Si3Ge (C2/m): matching a target volume per atom by adjusting the pressure

We want to find the pressure that brings the volume per atom of Si3Ge (C2/m) to 20.27 Å³, give or take 0.04 Å³, using r2SCAN in VASP 6.6.1. Runs can be done at 0, 1, 2, 3 and 4 GPa, but not at any setting in between or beyond.

A first calculation at 4 GPa yields 19.88 Å³. The current result is too low. Given that pressure lowers the volume per atom, the setting 3 GPa is the sensible next step, and it yields 20.07 Å³. From a straight line through the two latest results, the target should be reached at about 1.9 GPa. Running at 2 GPa, the nearest option, gives 20.27 Å³. That meets the target of 20.27 Å³. The search is complete after three runs.